**The mean nearest-neighbour distance of Ti (fcc) as a function of share of Ti replaced by Ni**

We look for the share of Ti replaced by Ni at which the mean nearest-neighbour distance of Ti (fcc) reaches 2.7562 Å, within 0.0200 Å, using PBEsol in GPAW 26.7.0. The available settings are 0, 25, 50, 75 and 100 %, and runs are limited to these.

The first run, at 50 %, gives 2.5725 Å. Since the result falls short and a single run cannot show the direction, we probe 75 %. The result is 2.5179 Å. That step went the wrong way, so the next run is at 25 %, on the other side. It gives 2.7455 Å. Since this falls within the tolerance, no further run is needed.